The question is which of 11 crystals of space group I4/mmm has an electron mean free path at 300 K of 36.38 nm, within 1.00 nm. The electron mean free path at 300 K is calculated with PBEsol in the unnamed plane-wave code, one candidate at a time.

From earlier calculations, the Fermi velocity of each candidate is already known:

```
candidate,mean Fermi velocity (×10⁵ m/s)
Pd3Pt,2.70
Au3Pd,9.18
TaAs2,9.00
NiCu3,5.41
V2Sn,3.30
Pt2Ge,10.37
MgZr3,2.64
Au,13.43
ZrGa3,7.35
Ta2CuRh,4.55
Ta2Mo,5.07
```

Among crystals of space group I4/mmm, a higher Fermi velocity mostly goes with a longer electron mean free path at 300 K, at least in earlier results. That is a useful guide here.

1. For Pt2Ge, the first candidate, the calculation gives 23.24 nm.
2. With the last result too low, Au follows (Fermi velocity 13.43 ×10⁵ m/s, which is higher), and it gives 36.44 nm.

Close enough: this is the crystal that was wanted.